## Selecting among crystals that contain iridium by Fermi velocity

The task is to find which of 8 crystals that contain iridium has a Fermi velocity of 2.773 ×10⁵ m/s, within 0.200 ×10⁵ m/s. The Fermi velocity is calculated for one candidate at a time with PBEsol in VASP. A prior relaxation with PBE provided the crystal structures for these calculations.

Each candidate's mean atomic mass is available in advance and appears in the table below.

| candidate | structure | mean atomic mass (u) |
|---|---|---|
| FeNiPdIr | Pmmm | 103.29 |
| PdIr2 | I4/mmm | 163.62 |
| IrSn | NiAs type | 155.47 |
| NiCuIrRu | Pmm2 | 103.88 |
| NbIr | P4/mmm | 142.56 |
| PtIrSi | half-Heusler | 138.46 |
| Ni2AuIr | Pmmm | 126.64 |
| TiAl2Ir | I4/mmm | 73.51 |

Earlier results for crystals that contain iridium show that those with a higher mean atomic mass mostly have a higher Fermi velocity. The search uses this to choose the next candidate.

First calculated is PtIrSi. Its Fermi velocity comes out as 10.108 ×10⁵ m/s. The result lies above the target. Next is FeNiPdIr, whose mean atomic mass of 103.29 u is lower, and the calculation gives 3.106 ×10⁵ m/s. Since the value is above the target, a crystal with a lower mean atomic mass is chosen next. This is TiAl2Ir, at 73.51 u, and it gives 2.663 ×10⁵ m/s. This crystal is the one that was looked for, and the search ends after three runs.